Biaxial strain in the (0001) plane required for a given mean nearest-neighbour distance of Cu5Ge2 (R-3m)

Target: a mean nearest-neighbour distance of 2.456 Å for Cu5Ge2 (R-3m), within 0.001 Å. Variable: biaxial strain in the (0001) plane. Method: PBE in VASP 6.6.1. For this search, runs are limited to -3.6, -2.4, -1.2 and 0 %.

Run 1 is made at 0 %. Result: 2.479 Å.
With the result too high, the search turns to the side indicated by physics: stretching a crystal usually moves its atoms apart. Accordingly, -2.4 % is run next and returns 2.468 Å.
The direction was right, the step too short. A run at -3.6 % gives 2.456 Å.
This meets the target of 2.456 Å within the tolerance, and the search is complete after three runs.

For reference, the runs described above are listed below in order of execution.

```
strain (%),mean nearest-neighbour distance (Å)
0,2.479
-2.4,2.468
-3.6,2.456
```